What we set out to find was the pressure that brought the effective hole mass of SrBi2O6 (P-31m) to 3.10 mₑ within 0.03 mₑ, using PBEsol calculations in Quantum ESPRESSO. Only the settings 0, 2.5, 5 and 7.5 GPa are admissible for the calculations.

We opened with a run at 0 GPa. It returned 3.63 mₑ. That first run, at the outermost setting, gave a value that was too high. Nothing lay past it, so we went the other way to 2.5 GPa, and the result was 3.42 mₑ. The last change helped but fell short, so the next run went further, at 5 GPa, and gave 3.25 mₑ. We drew a straight line through the last two points, which hit the target near 7.2 GPa. We ran at 7.5 GPa, the closest setting we had, and got 3.08 mₑ. So we had hit the target within the tolerance and stopped.

The runs we described are gathered here in the order in which we carried them out.

| pressure (GPa) | hole mass (mₑ) |
|---|---|
| 0 | 3.63 |
| 2.5 | 3.42 |
| 5 | 3.25 |
| 7.5 | 3.08 |